### Finding the pressure that gives Ru (hcp) the wanted lattice parameter a

I am looking for the pressure at which the lattice parameter a of Ru (hcp) comes to 2.690 Å (within 0.001 Å), using EAM in LAMMPS 22 Jul 2025. I can only run calculations at the following settings: 0, 2.5, 5, 7.5 and 10 GPa.

I started at 0 GPa, which gives 2.705 Å. The value so far was too high. Since pressure usually shortens the lattice parameters, I moved to 2.5 GPa, on the side this points to, and obtained 2.699 Å. The result is still short of the target, so I went further, to 5 GPa. The result there is 2.696 Å. Drawing a straight line through the last two results, I estimate the target at roughly 10.0 GPa. I ran the closest available setting, 10 GPa, and got 2.690 Å. This meets the target within the tolerance, so I concluded the search after four runs.